### Selection among sheets that contain zirconium by ionisation energy

This memo records a search among 14 sheets that contain zirconium for an ionisation energy of 6.99 eV within 0.05 eV, calculating one candidate at a time with HSE06@PBE in GPAW 26.7.0. Structures: relaxed in advance with r2SCAN+D3(BJ), not with the method used for these values. Candidate band gaps from earlier calculations are tabulated below.

```
candidate           form  band gap (eV)
ZrHfSn2S8   single layer            2.3
Zr2Hf3S10   single layer            2.2
ZrHfSe3S    single layer            1.4
Zr2HfSe6        2 layers            1.3
ZrHf2Se6    single layer            1.4
ZrHfSe4         2 layers            1.3
Zr3Se2S4    single layer            1.9
ZrS2            2 layers            2.1
ZrSn3S8     single layer            1.8
ZrHf3Se3S5  single layer            1.6
ZrHf3Se8        2 layers            1.3
ZrSn2S6     single layer            1.9
ZrHfSe2S2   single layer            1.6
ZrHf4Se10       2 layers            1.3
```

Earlier results for sheets that contain zirconium show that a larger band gap mostly goes with a higher ionisation energy. This guides the choice among sheets that contain zirconium.

First run: ZrHfSn2S8, giving 7.18 eV. The result is above the target, so the next candidate has a smaller band gap: ZrS2, at 2.1 eV. It gives 6.99 eV. This crystal satisfies the requirement, so no further candidates are checked. Total: two runs.